For LiGaS2 (P2_1), the strain along [100] under uniaxial stress that brings the minimum direct gap to 2.22 eV within 0.01 eV was sought through calculations with PBEsol in GPAW 26.7.0. Runs are restricted to the settings 0, +1.2, +2.4 and +3.6 %.

At +2.4 %, the first calculation yielded 2.28 eV. As the value was too high and the direction of change was not yet known, a second run was made at 0 %. It gave 2.38 eV. A linear estimate from the last two runs places the target near +3.8 %. The run was made at +3.6 %, the closest setting available, and gave 2.22 eV. The target of 2.22 eV was thus met within the tolerance, and no further runs were made.